The study seeks the biaxial strain in the (010) plane at which RbNa5S6 (Amm2) has an effective hole mass of 1.361 mₑ, within 0.010 mₑ. We run PBEsol in VASP 6.6.1 to find it. We take the crystal structures as relaxed with LDA and do not relax them again. Runs are available at -1.5, 0, +1.5 and +3 % and at no other setting.

The first run, at 0 %, gives 1.281 mₑ. This is too low, and one run does not show which way to go, so we try +1.5 % next. It gives 1.222 mₑ.

The last two runs define a straight line that hits the target at about -2.0 %. We calculate at the nearest available setting, -1.5 %, which gives 1.354 mₑ. That meets the target of 1.361 mₑ within the tolerance, and the search stops after three runs.

The table below lists every run described above, in the order we carry them out.

```
strain (%),hole mass (mₑ)
0,1.281
1.5,1.222
-1.5,1.354
```